Which of 11 crystals that contain indium has a volume per atom of 24.54 Å³, within 0.50 Å³? We calculate the volume per atom for one candidate at a time with r2SCAN in the unnamed plane-wave code.

The candidates and their known mean atomic mass are as follows.

```
candidate,structure,mean atomic mass (u)
Sr2NbInO6,Fm-3m,48
Ga5InP6,P3m1,54
AlGaIn2S6,P-6m2,52
InAg,WC type,111
GaIn3Sb4,R3m,113
ScAlIn4As6,P3m1,82
In2Tl2IBr2Cl,P4mm,120
LaInAs,I4_1md,110
In2CuAgTe2Se2,C2,102
InCuSe2,R3m,84
Al3GaIn2As6,P3m1,69
```

A guide for crystals that contain indium: when the mean atomic mass is higher, the volume per atom is mostly larger. Earlier results show this. AlGaIn2S6 is tried first. Its volume per atom is 20.90 Å³. This lies below the target. We move to a higher mean atomic mass and pick Al3GaIn2As6 (69 u). It gives 24.65 Å³. Al3GaIn2As6 meets the target with 24.65 Å³, after two runs.